This search goes through 8 crystals that contain zinc looking for a formation energy of −2.6755 eV/atom within 0.0700 eV/atom. The formation energy of each candidate comes from a separate PBEsol calculation in VASP.

Each candidate's mean nearest-neighbour distance is known from previous calculations and is listed below.

```
candidate     structure  mean nearest-neighbour distance (Å)
ZnCd4Hg3Te8          C2                                 2.76
ZnSn2Pb3Se6        P4mm                                 2.79
MgZn2Te3           Imm2                                 2.65
ZnCd3SeS3            Pm                                 2.44
Y4ZnAs4O          P-43m                                 2.32
Zn2CdGeSn2O8       C2/m                                 2.06
MgZnO2           P6_3mc                                 1.97
Mg3ZnSi2O8       Pmc2_1                                 1.76
```

Earlier results for crystals that contain zinc show that those with a larger mean nearest-neighbour distance mostly have a higher formation energy. This guides which candidate to try next.

We start with Zn2CdGeSn2O8, which gives −1.3951 eV/atom. We need to come down, so we try Mg3ZnSi2O8, whose mean nearest-neighbour distance of 1.76 Å is smaller. The calculation gives −2.7081 eV/atom. Since the value is within the tolerance, this is the crystal the search was meant to find.